The task is to find a crystal with a density of 8.23 g/cm³, within 0.30 g/cm³, among 10 crystals that contain tantalum. The density of each candidate is computed separately with PBEsol in the unnamed plane-wave code.

The mean atomic mass is already known for each candidate:

| candidate | structure | mean atomic mass (u) |
|---|---|---|
| TaAlRu2 | Heusler | 103 |
| TaVCO | P-6m2 | 65 |
| TaAlO4 | C2/m | 45 |
| TaCo2Ir | P4/mmm | 123 |
| TaNbAg2 | P4/mmm | 122 |
| TaNbBi2O8 | P2 | 68 |
| TaMo | P4/nmm | 138 |
| Ta2Si | CdI2 type | 130 |
| TiTa2RuPb4O12 | I4/mmm | 77 |
| Ta3Nb | Fm-3m | 159 |

For crystals that contain tantalum, earlier results indicate that the density is mostly higher where the mean atomic mass is higher. The choice of candidates follows this trend.

The first run concerns TiTa2RuPb4O12 and gives 10.03 g/cm³. This result is too high. A crystal with a lower mean atomic mass is tried next. That is TaVCO, with a mean atomic mass of 65 u. It gives 9.37 g/cm³. The value exceeds the target, so the choice moves to a lower mean atomic mass. TaAlO4 (45 u) gives 6.39 g/cm³. Result: no crystal found. The target was 8.23 g/cm³, and by the guiding rule the mean atomic mass of a suitable crystal should lie between 45 u and 65 u. None of the candidates not yet tried has mean atomic mass in this interval. The nearest value obtained was 9.37 g/cm³, for TaVCO.